Which of 12 crystals of four elements has a band gap of 3.913 eV, within 0.080 eV? The band gap is calculated with rSCAN in GPAW, one candidate at a time. Before these calculations, all structures had been relaxed with PBEsol.

Each candidate comes with a known mean atomic mass:

| candidate | structure | mean atomic mass (u) |
|---|---|---|
| RbKPtI6 | F-43m | 120 |
| Sr2VGaO6 | Fm-3m | 39 |
| ZnCd2SeS2 | Imm2 | 72 |
| ZrHf2TiS8 | I-42m | 63 |
| HgGeB2C | Pmn2_1 | 61 |
| Al4TeSeS2 | Pm | 47 |
| BaAl2SnO6 | R32 | 41 |
| SnPbTeSe | P4/mmm | 133 |
| AlGaIn4N6 | Pm | 53 |
| YCu2PS2 | I4/mmm | 52 |
| Li2TaNbO6 | Amm2 | 38 |
| ZrTi2NbGe4 | Pmmm | 71 |

Earlier results for crystals of four elements link mean atomic mass and band gap: where the mean atomic mass is higher, the band gap is mostly smaller. This rule guides the search.

Sr2VGaO6 comes first. Its band gap is 1.717 eV.

The result is too low. Next is Li2TaNbO6, whose mean atomic mass is lower at 38 u, and it gives 3.883 eV.

It is therefore the crystal that was sought, and no further candidates need checking.